## Target density of states near the Fermi level within crystals that contain arsenic

This search goes through 10 crystals that contain arsenic looking for a density of states near the Fermi level of 0.24 states/eV per atom (tolerance 0.02 states/eV per atom). Each candidate is calculated on its own, using vdW-DF-C09 in SIESTA. Below is the mean nearest-neighbour distance per candidate, as found in earlier calculations.

| candidate | structure | mean nearest-neighbour distance (Å) |
|---|---|---|
| NbAs2 | I4/mmm | 2.772 |
| Cd3SbAs | Pm-3m | 2.787 |
| SiPbAs2 | R3m | 2.483 |
| WAs2 | I4/mmm | 2.683 |
| PdAs2 | I4/mmm | 2.717 |
| Ta2AsP | Imm2 | 2.545 |
| BSbAsP | R3m | 2.158 |
| NiAsSe | Immm | 2.395 |
| BaPd2As2 | P4/mmm | 2.743 |
| AlGa3AsN3 | P3m1 | 2.013 |

Among crystals that contain arsenic, a larger mean nearest-neighbour distance mostly goes with a higher density of states near the Fermi level in earlier results. We use that to guide the choice.

Starting with WAs2: 0.68 states/eV per atom. Too high, so we chose BSbAsP, with a smaller mean nearest-neighbour distance of 2.158 Å. It gives 0.23 states/eV per atom. This one fits 0.24 states/eV per atom within the tolerance, so the search ends here after two runs.